Among 14 crystals of space group P-3m1, we look for a shear modulus of 92.78 GPa, within 7.00 GPa. Calculations with PET-OMat-S in UPET handle one candidate at a time. The formation energy of every candidate is known from previous calculations. Here they are.

| candidate | formation energy (eV/atom) |
|---|---|
| Al6Ni2Ru | -0.3945 |
| Zr2TaN3 | -1.5314 |
| VWN2 | -0.7132 |
| Fe2N3 | 0.2488 |
| NiPdBi2 | -0.1525 |
| Ag2Pb3 | 0.0871 |
| ZrCrN2 | -0.8935 |
| NaLi2LaBi2 | -0.6863 |
| YInN2 | -0.7659 |
| Cs4AuRhC4 | 0.1064 |
| Al2Co | -0.2198 |
| CrGeTe2 | -0.0150 |
| Ta2NbN3 | -0.9567 |
| Co6Pd | 0.0480 |

In earlier results for crystals of space group P-3m1, those with a higher formation energy mostly had a lower shear modulus. This rule shapes which candidate comes next.

The first candidate is Zr2TaN3. Its shear modulus comes out at 114.64 GPa. The result is too high. The next pick is Ta2NbN3, with a higher formation energy of -0.9567 eV/atom. It returns 180.95 GPa. Against expectation, the result for Ta2NbN3 drifts away from the target. So the formation energy is only part of the picture. The search carries on. Since the result lies above the target, Al2Co comes next, with a higher formation energy of -0.2198 eV/atom. Its value is 51.42 GPa. Following a straight line through the last two points leads to a formation energy of about -0.4551 eV/atom. Among the remaining crystals, Al6Ni2Ru is closest, at -0.3945 eV/atom. It yields 35.82 GPa. The guide misleads here. The result for Al6Ni2Ru moved away from the target, showing that the formation energy is not everything. We keep going. To bring the value up, we move to YInN2, whose formation energy of -0.7659 eV/atom is lower. Its result is 93.16 GPa. The result falls within the tolerance. This is the crystal the search set out to find.